### Selecting from crystals of space group P-3m1 by maximum zone-centre phonon frequency without LO shift

The question here is which of the 10 crystals of space group P-3m1 comes to a maximum zone-centre phonon frequency without LO shift of 419.25 cm⁻¹, to within 20.00 cm⁻¹. Calculations are done one candidate at a time, with PET-OMat-S in UPET 0.3.1.

Previous calculations supply the bulk modulus of each candidate, shown in the table that follows.

```
candidate   bulk modulus (GPa)
SrTi2Si2                    57
Nb4V2C3                    208
Al5CoAg2                    90
Al3NiCu2                   133
Ta4V6SiPb                  178
Zn2SnTe2Se                  51
HfTiN2                     232
In3Co2Ni                   116
CoNi7Si4                   207
Sc5VN6                     199
```

Earlier work on crystals of space group P-3m1 suggests that their bulk moduli and maximum zone-centre phonon frequencies without LO shift mostly rise together, a higher bulk modulus going with a higher maximum zone-centre phonon frequency without LO shift. That guided the selection here.

A first calculation for Zn2SnTe2Se returns 146.90 cm⁻¹.

Too low. Moving to a higher bulk modulus, the search takes Ta4V6SiPb, at 178 GPa, which returns 405.69 cm⁻¹.

This crystal is therefore the one sought, and the search ends here.